Which pressure gives HfTiPb2O6 (P4mm) a minimum direct gap of 1.85 eV within 0.02 eV? Calculations with PBE in GPAW answer this. Calculations are available only at 0, 5, 10, 15 and 20 GPa.

The first run, at 0 GPa, gives 2.16 eV.

Too high a value from the first run, made at the outermost setting, leaves one side to search. Running 10 GPa next yields 1.85 eV. This meets the target within the tolerance, which ends the search.